Our aim was to tune the biaxial strain in the (001) plane until the strain normal to the plane of In2HgSe4 (I-4) came within 0.200 % of -2.027 %. All runs were done in UPET 0.3.1 with PET-MAD-S 1.6. The runs were limited to -1.5, -0.75, +0.75 and +1.5 %, so no other settings were available to us.

We started at -1.5 % and got 1.611 %. So far the value is too high. We know that a crystal that is stretched in a plane usually gets thinner across it, so the next step was +0.75 %, which gave -0.994 %. A straight line through the last two runs reaches the target at about +1.64 %. The nearest setting we can use is +1.5 %, and it gives -1.894 %. This is close enough to -2.027 %, and we are done after three runs.